Task: find the strain along [100] under uniaxial stress at which the minimum direct gap of CdHg2Te3 (C2) reaches 0.93 eV, within 0.01 eV. Calculations with GLLB-SC in GPAW answer this. Geometries were taken from PBEsol relaxations done before these calculations. The available settings are -0.75, 0, +0.75 and +1.5 %, and nothing in between can be run.

Run one: +0.75 %, giving 0.96 eV. The value exceeds the target. To find the direction, a second run is made at 0 %. Result: 1.00 eV.

By a linear estimate, the target lies near +1.31 %. The next run uses the nearest setting, +1.5 %, and returns 0.93 eV. Close enough to 0.93 eV. The search stops after three runs.